An electron affinity of 1.0 eV, within 0.1 eV, is wanted from one of 10 films with (010) faces. Calculations with SCAN in VASP test the candidates one after another. PBEsol was used for the relaxation that preceded these calculations.

Earlier calculations give the band gap of each candidate:

| candidate | crystal structure | film | band gap (eV) |
|---|---|---|---|
| SrSiN2(010) | P2_1/c | 10.9 Å | 2.488 |
| Zn3Hg2SeS4(010) | Imm2 | 4.0 Å | 1.806 |
| GaIn3N4(010) | Cm | 3.4 Å | 1.406 |
| NaLiSb2Se4(010) | Cm | 14.3 Å | 0.384 |
| TiO2(010) | Pbcn | 11.0 Å | 2.987 |
| HfO2(010) | P2_1/c | 10.3 Å | 2.225 |
| BaS2(010) | C2/c | 7.0 Å | 1.587 |
| Sc3AlN4(010) | P2_1/m | 6.2 Å | 1.495 |
| CaH2(010) | Pnma | 7.1 Å | 3.571 |
| Cu2GeSe3(010) | Cc | 17.6 Å | 0.161 |

In films with (010) faces, a larger band gap tends to come with a smaller electron affinity. Earlier results show this, and it steers the next pick. The first candidate is TiO2(010). Its electron affinity comes out as 4.5 eV. The value is too high. Next comes CaH2(010), whose band gap is larger, at 3.571 eV. It gives 1.0 eV. That matches the target of 1.0 eV. The search ends here.